To find, among 11 crystals of three elements, the one with a maximum zone-centre phonon frequency without LO shift of 189.26 cm⁻¹, within 20.00 cm⁻¹, I calculated the candidates one by one using SevenNet-0 in SevenNet.

For each candidate, the mean nearest-neighbour distance is known from earlier calculations. Here they are:

| candidate | mean nearest-neighbour distance (Å) |
|---|---|
| ZrW3C2 (P6_3/mmc) | 2.2975 |
| Ru8SiGe3 (P-6m2) | 2.5076 |
| LuHgSn (half-Heusler) | 2.9642 |
| Ag3Hg3P2 (Pmmm) | 2.5661 |
| NiAgSn2 (P-3m1) | 2.6623 |
| Mn3ZnGe2 (P6/mmm) | 2.4775 |
| MgAs2O6 (P-42_1m) | 1.8067 |
| Co4Si3Ge (R3) | 2.3370 |
| Mg3ZnSe4 (Cmmm) | 2.7271 |
| NbPt6Mo (P-6m2) | 2.7831 |
| Ca2Br2O (Cmmm) | 2.6204 |

For crystals of three elements, earlier results show the mean nearest-neighbour distance and maximum zone-centre phonon frequency without LO shift mostly move in opposite directions: where the mean nearest-neighbour distance is larger, the maximum zone-centre phonon frequency without LO shift is mostly lower. That guided the choice. I started with NbPt6Mo, whose maximum zone-centre phonon frequency without LO shift came out at 138.62 cm⁻¹. This was too low, which called for a smaller mean nearest-neighbour distance. I chose NiAgSn2 at 2.6623 Å, and the result was 180.81 cm⁻¹. That makes this crystal the one being looked for, and the search stops here.